**Screening of films with (010) faces for a target value of electron affinity**

This search concerns 11 films with (010) faces, of which one with an electron affinity within 0.05 eV of 4.23 eV is to be found. Each candidate is evaluated separately in VASP with PBEsol.

The band gap of each candidate is known from earlier calculations and is listed below.

```
candidate          crystal structure                    film  band gap (eV)
Ga5SbAs2P2(010)                   Cm                   4.0 Å            1.5
Al3Ga2InN6(010)                   Cm                  14.4 Å            2.1
Ca2Si2As3Br3(010)                 Cm                   8.2 Å            1.1
ZrTiPb2O6(010)                  Amm2                  16.0 Å            2.4
ZrHfSe2O2(010)                     –  7 Å, Se at the surface            0.2
Al2In2As3P(010)                   Cm                   8.2 Å            1.1
Bi2Sb2Te3Se3(010)               C2/m                   8.4 Å            0.6
ScAlIn2N4(010)                     –   8 Å, N at the surface            1.2
CaAl2O4(010)                  P2_1/m                   7.5 Å            4.0
ZrHfO4(010)                       Pc                  10.1 Å            3.4
Ge5Te3S2(010)                     Cm                   6.0 Å            0.5
```

The choice of candidates is guided by earlier results for films with (010) faces, in which a larger band gap mostly goes with a smaller electron affinity. The search begins with ScAlIn2N4(010), giving 3.73 eV. As the last result is too low, Ge5Te3S2(010), with a smaller band gap (0.5 eV), was calculated next and gave 4.26 eV. This crystal reproduces 4.23 eV within the tolerance and is therefore the one that was looked for.